The task is to find, among 10 crystals of space group F-43m, a crystal whose Fermi velocity lies within 0.1 ×10⁵ m/s of 3.7 ×10⁵ m/s. Candidates are calculated one after the other with PBE in Quantum ESPRESSO.

The table below collects the volume per atom of the candidates, as found in earlier calculations.

\begin{tabular}{lr}
\hline
candidate & volume per atom (Å³) \\
\hline
TiAlWMo & 15.7 \\
TiCu2Au & 14.7 \\
ZrVMnOs & 14.9 \\
Cu2AuSn & 16.6 \\
CrCoIrPb & 15.6 \\
CoNi2Mo & 12.0 \\
TiNbRhMo & 15.8 \\
TiNbAlMo & 16.5 \\
AlFeNiPt & 13.3 \\
VFeIrGe & 13.3 \\
\hline
\end{tabular}

Earlier results for crystals of space group F-43m show that those with a larger volume per atom mostly have a higher Fermi velocity. This guides the choice of the next candidate.

The first result is that of CoNi2Mo: 1.8 ×10⁵ m/s. The result lies below the target. The next candidate therefore has a larger volume per atom: VFeIrGe, at 13.3 Å³, which gives 1.9 ×10⁵ m/s. This is too low, so a crystal with a larger volume per atom is next: ZrVMnOs, whose volume per atom is 14.9 Å³. It gives 3.7 ×10⁵ m/s. The search ends here, as this crystal is the one that was looked for.